The question was at which strain along [0001] under uniaxial stress the Fermi velocity of MoC (WC type) reaches 5.559 ×10⁵ m/s, within 0.010 ×10⁵ m/s. We answered it with PBE calculations in VASP. The possible settings were -1, -0.5, 0, +0.5 and +1 %, and runs were restricted to these.

At 0 %, the first calculation gave 5.504 ×10⁵ m/s. The value was below the target. Since the direction was not yet known, we tried −1 % next and got 5.623 ×10⁵ m/s. A linear estimate from the last two runs gave about −0.46 %. At −0.5 %, the nearest available setting, the result was 5.563 ×10⁵ m/s. The target was met at −0.5 % with 5.563 ×10⁵ m/s.

The following table lists the runs in the order in which they were done.

```
strain (%),mean Fermi velocity (×10⁵ m/s)
0,5.504
-1,5.623
-0.5,5.563
```